Which of 12 films with (100) faces that contain tellurium has a band gap of 1.8 eV, within 0.1 eV? The band gap is calculated with r2SCAN in VASP, one candidate at a time. Values of the mean nearest-neighbour distance, taken from earlier calculations, are listed for all candidates.

```
candidate,crystal structure,film,mean nearest-neighbour distance (Å)
Hg3Te2Se(100),I-4m2,6.8 Å,2.7273
GaIn2Te3(100),C2/m,6.4 Å,2.9106
ZnCdHgTe3(100),Imm2,9.0 Å,2.7052
Zn3TeSeS(100),Imm2,4.0 Å,2.3447
Hg5TeSe4(100),I-4m2,6.6 Å,2.6534
SnPbTeS(100),Pmmn,6.5 Å,2.8504
TaTe4(100),P4/mcc,6.6 Å,2.8572
Cd5Te4Se(100),I-4m2,4.5 Å,2.7146
Na2TeO3(100),Pma2,5.3 Å,2.0767
CdAg2SiTe4(100),I-42m,6.3 Å,2.6131
Ga2Te5(100),I4/m,7.9 Å,2.6466
MgHg2Te3(100),I-4m2,9.2 Å,2.7734
```

Within films with (100) faces that contain tellurium, earlier results show mean nearest-neighbour distance and band gap mostly moving in opposite directions, a larger mean nearest-neighbour distance with a smaller band gap. This guides the search.

First candidate: Ga2Te5(100). Its band gap comes out as 1.5 eV. The value lies below the target, so CdAg2SiTe4(100) is chosen for its smaller mean nearest-neighbour distance, 2.6131 Å. It yields 1.8 eV. That is close enough to the target, and this crystal is the one looked for.